At which strain along [0001] under uniaxial stress does the band gap of NaTi2BiO6 (R3) reach 2.80 eV, within 0.01 eV? Calculations with PBEsol in SIESTA answer this. All calculations start from structures relaxed with r2SCAN. Results can be obtained at -0.8, 0, +0.8 and +1.6 % only.

The search begins at 0 %, which gives 2.76 eV. The result lies below the target. The direction is not yet known from a single run. A second run at -0.8 % gives 2.71 eV. The linear estimate from the last two runs is about +0.64 %. The next run uses the nearest available setting, +0.8 %, and gives 2.78 eV. A linear estimate from the last two runs puts the target at about +1.26 %. The closest setting on offer is +1.6 %. It gives 2.80 eV. This is within the tolerance. The search ends.